Calculations with PBEsol in the unnamed plane-wave code are used to answer one question: at which biaxial strain in the (001) plane does Ta3VO10 (Amm2) reach a volume per atom of 16.272 Å³, within 0.040 Å³? The available settings are limited to -1.6, -0.8, 0, +0.8 and +1.6 %. Other settings cannot be computed.

The search begins at −1.6 %, and this run gives 15.929 Å³.
Here the result is too low. Since stretching a crystal usually gives it more volume, we can tell where to look rather than guess. The next run uses −0.8 %, and it yields 16.104 Å³.
From the last two points, a straight line predicts the target at roughly −0.03 %. At 0 %, the nearest available setting, we get 16.281 Å³.
We are now within the tolerance, and the search is complete.